# Finding the biaxial strain in the (0001) plane that gives SiC (P3m1) the wanted effective electron mass

I looked for the biaxial strain in the (0001) plane at which SiC (P3m1) has an effective electron mass of 0.529 mₑ, allowing 0.005 mₑ either way, using GLLB-SC in GPAW. The structures were not relaxed in these calculations but had been relaxed with PBEsol before. As it stands, we can compute results at -3.6, -2.4, -1.2 and 0 % and at no other settings.

A first run at 0 % gave a value of 0.489 mₑ.
-1.2 % was tried next, because the first run, made at the end of the range of settings, gave a value that was too low and left candidates on one side only. It gave 0.508 mₑ.
A linear estimate from the last two runs places the target at about -2.5 %. I ran the nearest available setting, -2.4 %, and obtained 0.532 mₑ.
As this is within the tolerance, no further runs were needed. The search took three runs in total.